On the share of Cd replaced by Mg at which ZnCdSe2 (P3m1) attains a set band gap

The share of Cd replaced by Mg is to be found at which ZnCdSe2 (P3m1) has a band gap of 2.0 eV, within 0.1 eV. Calculations are done with HSE06@PBE in GPAW. Prior to these calculations, all structures had been relaxed with PBE. Runs can be performed at the following settings only: 0, 25, 50, 75 and 100 %.

At 0 %, the first result is 1.5 eV.

An extreme setting was used first and produced a result below the target. Only one side of the range is left to search. 50 % gave 2.0 eV. This is within the tolerance of the target, and the search ends.